Setting the strain normal to the plane of AlCuTe2 (I-42d) by varying the biaxial strain in the (001) plane

The aim is a strain normal to the plane of -3.1 % for AlCuTe2 (I-42d), within 0.3 %. The biaxial strain in the (001) plane required is searched for with HSE06 in VASP 6.6.1. No settings other than -3, -1.5, +1.5 and +3 % were considered in the runs.

The search is started at +1.5 %, which gives -1.7 %. The result is too high, and a crystal that is stretched in a plane usually gets thinner across it. The next setting is therefore +3 %, for which -3.3 % is obtained. At +3 %, a value of -3.3 % is found, which meets the target. The search required two runs. For exactly -3.1 %, interpolation between the runs suggests a setting of about +2.81 %.